**Selecting among crystals that contain arsenic by shear modulus**

Using PET-OMAD-S in UPET 0.3.1, we calculate the shear modulus of 9 crystals that contain arsenic one by one until a value of 69.89 GPa, within 2.00 GPa, is found.

Earlier calculations provide the volume per atom of each candidate, listed as follows.

| candidate | volume per atom (Å³) |
|---|---|
| Na3As2PI2 (Fmm2) | 32.15 |
| TaNb3Sb2As2 (Cm) | 18.96 |
| Al6Sb3AsP2 (Pmm2) | 24.90 |
| In4B2AsP5 (Pm) | 20.29 |
| Sc2AsP (P4/mmm) | 18.99 |
| YAl2InAs4 (P4/mmm) | 21.13 |
| In4AsP3 (Cc) | 26.09 |
| Mg2HgAsP (P3m1) | 20.43 |
| V4AsPC2 (P-3m1) | 11.15 |

Among crystals that contain arsenic, a larger volume per atom mostly goes with a lower shear modulus, according to earlier results. The search uses this trend. As the first candidate, V4AsPC2 has a shear modulus of 134.87 GPa. To lower the result, we select YAl2InAs4, with a larger volume per atom of 21.13 Å³. Its value is 33.41 GPa. The linear estimate from the last two results places the target near a volume per atom of 17.54 Å³. The closest remaining candidate is TaNb3Sb2As2, at 18.96 Å³, which yields 70.23 GPa. This matches the target of 69.89 GPa, so the search ends with this crystal.